Which of 15 films with (11-20) faces has an ionisation energy of 6.8 eV, to within 0.1 eV? The ionisation energy is calculated with PBE0@PBE in GPAW, one candidate at a time. Crystal structures were relaxed with PBE before these calculations.

Values of band gap for the candidates come from earlier calculations and are given below.

```
candidate        crystal structure                    film  band gap (eV)
BaSb2O6(11-20)               P-31m                  10.8 Å          4.628
LiTaO3(11-20)                  R3c                   5.2 Å          6.310
Mg3TeSeS(11-20)               P3m1                   8.6 Å          3.771
Cs2O(11-20)                   R-3m                  10.7 Å          2.514
MgZnO2(11-20)                 R-3m                   4.6 Å          2.598
AlGaInP3(11-20)               P3m1                   6.0 Å          1.970
ZnSiN2(11-20)                  R3m                   9.3 Å          3.187
BeCdTeSe(11-20)               P3m1                   6.2 Å          3.429
GaInN2(11-20)                    –  7 Å, Ga at the surface          2.444
BiSb(11-20)                    R3m                   6.7 Å          1.066
AlH3(11-20)                   R-3c                  11.2 Å          3.481
CsMgCl3(11-20)                   –  7 Å, Cl at the surface          6.745
LaLuO3(11-20)                 P3m1                   3.8 Å          5.181
CdPbSeS(11-20)                 R3m                   8.5 Å          3.184
Al2SbAs(11-20)                 R3m                  10.6 Å          1.734
```

Earlier results suggest a rule for films with (11-20) faces. Those with a larger band gap mostly show a higher ionisation energy, and the next candidate is picked accordingly. The search starts with BaSb2O6(11-20), whose ionisation energy comes out at 8.7 eV. That is too high, so next comes a crystal with a smaller band gap: GaInN2(11-20), at 2.444 eV. It gives 6.9 eV. The crystal matches the target of 6.8 eV, so no further crystals need checking.